### Which biaxial strain in the (0001) plane brings the band gap of YSc2InO6 (R3) to a set value

Using PBEsol in GPAW, we calculate the band gap of YSc2InO6 (R3) at several values of the biaxial strain in the (0001) plane until it reaches 3.376 eV, within 0.010 eV. The calculations use crystal structures that had already been relaxed with another method, r2SCAN. Calculations are available only at 0, +0.5, +1 and +1.5 %, so the answer has to be chosen from among these settings.

At +0.5 %, the first run gives a value of 3.573 eV. Since the result is too high and a single point gives no direction, a second run at +1 % is needed. It yields 3.484 eV. Drawing a straight line through the last two results, we expect the target near +1.61 %. We therefore run at +1.5 %, the closest available setting, and obtain 3.378 eV. With this result inside the tolerance, the search is finished.